Here are 15 films with (010) faces that contain oxygen. We want one whose electron affinity comes to 4.774 eV, within 0.200 eV. Candidates are calculated one after another with PBE in CP2K. The geometries used here were relaxed in advance with r2SCAN. Earlier calculations already give the band gap of each candidate. The table below lists them.

```
candidate       crystal structure    film  band gap (eV)
ZrHfO4(010)                  Pmmn   7.1 Å          3.527
TiGeO4(010)                  Cmmm   9.8 Å          0.755
Ta2O5(010)                   Cmmm  13.1 Å          0.953
Au2O3(010)                   Fdd2   6.4 Å          0.204
ZrO2(010)                  P2_1/c   5.2 Å          2.228
ZrGeO4(010)                  Cmmm   6.7 Å          1.763
Y2O3(010)                    Pccn  18.2 Å          2.126
PbSO3(010)                 P2_1/m  10.6 Å          3.133
NaHO(010)                  P2_1/m   5.1 Å          2.417
La3LuO6(010)                   Cm   3.8 Å          2.737
NbAlO4(010)                  Pbcn  11.3 Å          2.729
NbVO5(010)                     Cm   3.7 Å          2.266
YNbO4(010)                   Imm2   9.9 Å          3.428
Zr2HfTiO8(010)               Cmmm  10.3 Å          1.553
LaLuO3(010)                P2_1/m   5.6 Å          2.335
```

For films with (010) faces that contain oxygen, the band gap and the electron affinity tend to move in opposite directions. Earlier results show that a larger band gap mostly means a smaller electron affinity. The search follows that hint. First up is ZrHfO4(010), with a result of 2.449 eV. The result is too low. The next pick is LaLuO3(010), with a smaller band gap of 2.335 eV. It returns 1.326 eV. The guide misleads here. The result for LaLuO3(010) moved away from the target, showing that the band gap is not everything. We keep going. Since the value is too low, TiGeO4(010) is tried next for its smaller band gap of 0.755 eV. It gives 6.602 eV. A straight line through the last two results puts the target at a band gap of about 1.302 eV. Of the candidates left, Zr2HfTiO8(010) comes nearest, at 1.553 eV. It gives 5.341 eV. A linear estimate from the last two results points to a band gap near 1.912 eV. The closest remaining candidate is ZrGeO4(010), with 1.763 eV. Its result is 5.757 eV. With ZrGeO4(010), the value went the wrong way. The band gap clearly does not tell the whole story. We continue. With the result too high, I selected NbVO5(010), which has a larger band gap of 2.266 eV. It yielded 4.670 eV. That makes this crystal the answer. It took six runs to find it.